### Selecting among films that contain silicon by ionisation energy

Using HSE06@PBE in GPAW 26.7.0, the ionisation energy was computed candidate by candidate to find, among 11 films that contain silicon, one at 6.63 eV within 0.20 eV. The crystal structures had been relaxed with PBE before these calculations. The following table lists the candidates together with their band gap, taken from earlier calculations.

| candidate | crystal structure | film | band gap (eV) |
|---|---|---|---|
| SiGe5(11-20) | P3m1 | 8.1 Å, H-capped | 1.637 |
| HfSiO4(001) | I4_1/a | 10.5 Å | 6.547 |
| Si3Ge(010) | Imm2 | 19.3 Å, H-capped | 1.038 |
| ZrSiO4(110) | F-43m | 8.8 Å | 2.783 |
| SiC(10-10) | P6_3mc | 8.1 Å, H-capped | 3.767 |
| LiSi2N3(110) | Cmc2_1 | 9.2 Å | 4.938 |
| ZnSiN2(11-20) | R3m | 6.1 Å | 2.712 |
| SnSiO4(110) | I4_1/amd | 11.6 Å | 3.395 |
| Si4SO7(110) | – | 12 Å, S at the surface | 4.348 |
| Y2Si3N4O3(100) | P-42_1m | 11.5 Å | 2.871 |
| Y2Si2O7(110) | – | 11 Å, O at the surface | 5.854 |

Among films that contain silicon, a larger band gap had mostly gone with a higher ionisation energy in earlier results, and this was used to select the next candidate.

1. The calculation for ZrSiO4(110), the first candidate, yielded 7.15 eV.
2. This result was too high, so a crystal with a smaller band gap was taken next: ZnSiN2(11-20), with 2.712 eV, gave 6.65 eV.

This crystal was accordingly the one sought, and no further candidates were examined after two runs.